### Finding the strain along [11-20] under uniaxial stress that gives AlN (wurtzite) a target lattice thermal conductivity at 300 K

This page tracks a search for the strain along [11-20] under uniaxial stress that brings the lattice thermal conductivity at 300 K of AlN (wurtzite) to 271 W/(m K) within 2 W/(m K), with each run done in VASP at the PBEsol level. The settings open to us are 0, +1, +2 and +3 %, and no runs are possible in between.

Starting from 0 %, the result is 307 W/(m K).

Since the extreme setting we began with gave a value that was too high, the search could only proceed in one direction. Running +2 % next gave 284 W/(m K).

A linear estimate based on the last two runs suggests about +3.1 %, so the next run is at +3 %, which comes out at 271 W/(m K).

This meets the tolerance, and the search is finished.